PBEsol calculations in VASP, one candidate at a time, are used to find which of 14 crystals that contain arsenic reaches a density of 5.8 g/cm³ within 0.1 g/cm³.

The mean atomic mass, already known, is listed for each candidate:

| candidate | structure | mean atomic mass (u) |
|---|---|---|
| BaRh2As2 | I4/mmm | 98.60 |
| Al7InAs8 | F-43m | 56.44 |
| TiAs | P6_3/mmc | 61.39 |
| KZr4As3 | R-3m | 78.59 |
| SbAsSe4 | P4/mmm | 85.43 |
| KAsH6 | R-3m | 15.01 |
| GaAs | CsCl type | 72.32 |
| Zn2AsP3 | P-6m2 | 49.77 |
| CdAs2 | I4_122 | 87.42 |
| As2Se | P1 | 76.27 |
| AlGa7As8 | F-43m | 69.65 |
| As2O3 | Fd-3m | 39.57 |
| GaIn7As8 | F-43m | 92.05 |
| In8Sb3As5 | R3m | 103.65 |

Earlier results for crystals that contain arsenic show that a higher mean atomic mass mostly goes with a higher density, which guides the choice.

We start with KZr4As3, whose density comes out as 5.2 g/cm³. The value is too low. CdAs2, with a higher mean atomic mass (87.42 u), gives 5.9 g/cm³. This crystal fulfils the requirement, and the search is complete after two runs.